We wanted to find the biaxial strain in its plane at which MgSnP2S6 (single layer) had an ionisation energy of 5.772 eV, give or take 0.010 eV. For that we ran PBEsol in SIESTA 5.4.2. Before any of this, the crystal structures had been relaxed with r2SCAN. Only the settings -1.6, -0.8, 0, +0.8 and +1.6 % are admissible for the calculations.

The first run, at 0 %, gave 5.639 eV. The value was below the target, but a single point did not show the direction, so we tried -1.6 % next and got 5.507 eV. Going by a straight line through the two latest results, the target sat at roughly +1.61 %. The closest setting on offer was +1.6 %, which came out at 5.765 eV. So we had hit the target within the tolerance and stopped.